### Matching a desired volume per atom within crystals of the CsCl type

A crystal with a volume per atom of 8.50 Å³, within 0.50 Å³, is sought among 10 crystals of the CsCl type. One candidate at a time is calculated with PBE in the unnamed code.

The table gives the known mean atomic mass for every candidate.

| candidate | mean atomic mass (u) |
|---|---|
| NiO | 37.3 |
| ScBr | 62.4 |
| ZrB | 51.0 |
| LiF | 13.0 |
| BeBr | 44.5 |
| ScAl | 36.0 |
| SiBr | 54.0 |
| TiAs | 61.4 |
| CuGe | 68.1 |
| HgTe | 164.1 |

For crystals of the CsCl type, earlier results link the mean atomic mass to the volume per atom. Those with a higher mean atomic mass mostly have a larger volume per atom. The search makes use of this trend. The search starts with TiAs, which gives 16.33 Å³. This result is too high, so the next candidate should have a lower mean atomic mass. It is LiF, with a mean atomic mass of 13.0 u, and gives 8.39 Å³. The crystal therefore meets the target. No further candidates were examined.